Finding the right formation energy among crystals of space group P-3m1

Which of 11 crystals of space group P-3m1 has a formation energy of −0.256 eV/atom, within 0.050 eV/atom? We calculate the formation energy with r2SCAN+rVV10 in VASP, one candidate at a time. We already know the volume per atom of each candidate from earlier calculations:

| candidate | volume per atom (Å³) |
|---|---|
| ScAuTe2 | 25.6 |
| TiTeSe | 25.0 |
| Ga2Ge2S5 | 19.0 |
| Ga2Ge2O5 | 11.5 |
| Y2Ge2O5 | 14.5 |
| Ge2Sb2Te5 | 30.1 |
| ZrTeSe | 28.4 |
| Ga2Ge2Se5 | 21.8 |
| Ga2Sn2Te5 | 29.1 |
| Ge2Bi2Se5 | 25.9 |
| TiTaS4 | 19.3 |

Earlier results give us a rule of thumb for crystals of space group P-3m1. When the volume per atom is larger, the formation energy is mostly higher too. This guides which candidate we try.

We begin with Ga2Ge2O5 and get −1.309 eV/atom.

This is too low, so we go to a crystal with a larger volume per atom. That is Ga2Ge2Se5, with 21.8 Å³. Its result is −0.362 eV/atom.

Draw a straight line through the last two results. It reaches the target near a volume per atom of 23.0 Å³. The closest remaining candidate is TiTeSe (25.0 Å³), and it gives −1.067 eV/atom.

The rule of thumb fails for TiTeSe. Its result is further from the target. Other things matter besides the volume per atom. We go on. We are below the target. So we look for a larger volume per atom. Ga2Sn2Te5, at 29.1 Å³, gives −0.225 eV/atom.

The search is over after four runs: this crystal is the one we were looking for.